**Looking through crystals that contain caesium for the required effective electron mass**

The question is which of 14 crystals that contain caesium has an effective electron mass of 0.15 mₑ, within 0.03 mₑ. I answer it by calculating the candidates one after another with PBE in CP2K 2026.2. Here are the known values of the band gap for the candidates, taken from earlier calculations.

\begin{tabular}{lr}
\hline
candidate & band gap (eV) \\
\hline
CsK2ScV2O8 (P-3m1) & 3.0 \\
Cs2LaYZn2Te6 (C2/m) & 1.5 \\
CsHf2AlS5O (Amm2) & 1.1 \\
CsRbSb4S8 (P1) & 1.2 \\
Cs4Sn3PbI12 (Pm) & 2.1 \\
CsSrICl2 (P4mm) & 4.2 \\
CsCu2Cl3 (Cmcm) & 1.6 \\
Cs2SrPbF6 (Fm-3m) & 4.9 \\
Cs3Sb (Fm-3m) & 0.6 \\
CsYSn2O6 (I-42m) & 0.5 \\
Cs2Au2I3Cl3 (Fmm2) & 0.7 \\
CsLuSn2O6 (I-42m) & 0.3 \\
CsPbIF2 (Pmmm) & 2.9 \\
Cs2KAsI6 (Fm-3m) & 1.9 \\
\hline
\end{tabular}

I used a trend from earlier results for crystals that contain caesium. Those with a larger band gap mostly also have a larger effective electron mass. First I calculated CsRbSb4S8, and the effective electron mass is 0.70 mₑ. Since the result is too high, I moved to CsLuSn2O6, whose band gap is smaller at 0.3 eV. The result is 0.15 mₑ. I therefore ended the search here, since this is the crystal I set out to find.